To determine the strain along [100] under uniaxial stress that gives ScAlO3 (Cm) a minimum direct gap of 2.947 eV (within 0.004 eV), I performed calculations with LDA in SIESTA. The atomic positions and cell shapes are those obtained by an earlier relaxation with r2SCAN. Calculations are available only at the following settings: -2.4, -1.6, -0.8 and 0 %.

A first calculation at -0.8 % yields 2.969 eV. The result exceeds the target. To learn which way to proceed, I ran a second calculation at -1.6 %, with the result 2.997 eV.

On a linear estimate from the last two runs, the target lies at about -0.17 %. The next run was therefore at 0 %, which is as close as the settings allow, and it gives 2.949 eV. The result falls within the tolerance, and three runs were enough to reach it.